This section determines the pressure at which Ag (fcc) has a mean nearest-neighbour distance of 2.823 Å, within 0.002 Å, using PBEsol in GPAW 26.7.0. At present, runs can be set up at 0, 2, 4 and 6 GPa only.

Starting at 2 GPa, the calculation yields 2.850 Å. It is known that pressure usually brings the atoms closer together. As the current value is too high, the next setting is 4 GPa, and it gives 2.837 Å. From a linear estimate through the last two runs, the target lies at about 6.2 GPa. The closest setting, 6 GPa, gives 2.824 Å. The target of 2.823 Å is met within the tolerance, and no further runs are needed.